Choosing the pressure at which HfTa2NbN4 (Cmmm) attains a required mean nearest-neighbour distance

At which pressure does the mean nearest-neighbour distance of HfTa2NbN4 (Cmmm) reach 2.208 Å, to within 0.001 Å? Calculations with PBE in VASP are used to find out. The choice of settings is limited to 0, 1.5, 3, 4.5 and 6 GPa, and no further values can be calculated.

The first run, at 1.5 GPa, gives 2.211 Å.

The value so far is too high. Since pressure usually brings the atoms closer together, the next setting to try is 4.5 GPa, which gives 2.205 Å.

Drawing a straight line through the last two results, we expect the target at about 3.0 GPa. The nearest setting we can use is 3 GPa. It gives 2.208 Å.

The value lies inside the tolerance, so the search finishes with three runs.